We want to know at which thickness of a film with (111) faces the electron affinity of SrF2 (fluorite) comes to 1.062 eV, allowing 0.005 eV either way. HSE06@PBE calculations in GPAW 26.7.0 will tell us. The atomic positions and cell shapes were relaxed with r2SCAN first. The settings you can choose from are 6.6, 9.9, 13.2 and 16.6 Å, and nothing in between can be run.

We start at 16.6 Å and get 1.042 eV. Our first run sat at the end of the range of settings, and its value came out too low. Only settings on one side remain, so we try 13.2 Å next, which gives 1.063 eV. That meets the target of 1.062 eV within the tolerance, and the search ends.